LDA calculations in VASP 6.6.1, done one candidate at a time, are used to find which of 11 crystals of space group Cm has an effective electron mass within 0.060 mₑ of 1.631 mₑ.

Earlier calculations provide the band gap of all candidates, listed here.

```
candidate	band gap (eV)
Sc2GaPO7	4.540
MgGe2SnN4	0.812
In2IBr	0.571
Ga2Cd3GeO8	0.529
La2YScO6	3.429
Mg3Pb5Te6Se2	0.546
Zn2Al3GaO8	2.469
Al2In3BAs6	0.327
Mg7Te5SeS	2.019
Ga2Cd3SnO8	0.545
Ga2Cd3SiO8	0.766
```

For crystals of space group Cm, earlier results suggest that the effective electron mass is mostly larger where the band gap is larger. We use this as a guide.

MgGe2SnN4 is the first candidate. Its result is 0.555 mₑ.

The value is too low. La2YScO6, whose band gap is larger at 3.429 eV, comes next and gives 1.557 mₑ.

Because the last result is too low, the next choice is Sc2GaPO7, a crystal with a larger band gap (4.540 eV). It gives 2.463 mₑ.

The outcome of this search is negative. Based on the results in hand and on the rule that steered the choice of candidates, we expected the right crystal to have a band gap somewhere between 3.429 eV and 4.540 eV. The remaining candidates all lie outside that range, so no further run was set up. Of the crystals computed, La2YScO6 gave the nearest value, 1.557 mₑ.